We want the biaxial strain in the (100) plane at which ScAl2Ga2InN6 (Cm) has a volume per atom of 12.23 Å³, to within 0.01 Å³. The runs use r2SCAN in VASP. The available settings are -0.5, 0, +0.5 and +1 %. There are no runs at any other setting.

The first calculation, at +0.5 %, yields 12.30 Å³.

The value so far is too high. Since stretching a crystal usually gives it more volume, the next setting to try is 0 %, on the side that this points to. It gives 12.23 Å³. That is close enough to 12.23 Å³, within the tolerance, so the search ends after two runs.